Mean nearest-neighbour distance of Nb (bcc) and the biaxial strain in the (001) plane required for a given value

The task is to find the biaxial strain in the (001) plane at which Nb (bcc) has a mean nearest-neighbour distance of 2.858 Å, to within 0.001 Å. The answer is sought through PBE calculations in Quantum ESPRESSO 7.5. Calculations are available at the following settings only: -1.5, -0.75, 0, +0.75 and +1.5 %.

The first calculation, at 0 %, yields 2.864 Å.

Given that stretching a crystal usually moves its atoms apart, a value that is too high points towards -0.75 %. The run at that setting gives 2.858 Å.

That result lies within the tolerance, and the search is complete.